This search looked for the pressure that brought the lattice parameter c of NaMgAs (P4/nmm) to 7.00 Å, with a tolerance of 0.01 Å, using PET-OMAD-S in UPET 0.3.1. The set of settings at which runs could be made was restricted to 0, 0.5, 1 and 2 GPa.

At 0 GPa, the first run gave 7.13 Å. At this point the result was too high. It is known that pressure usually shortens the lattice parameters. The search therefore moved to 1 GPa, which gave 7.06 Å.

Following a straight line through the last two points, the target was expected at about 1.86 GPa. The next run, at 2 GPa, gave 7.00 Å. This met the tolerance, and no further runs were needed. In total, three runs were made.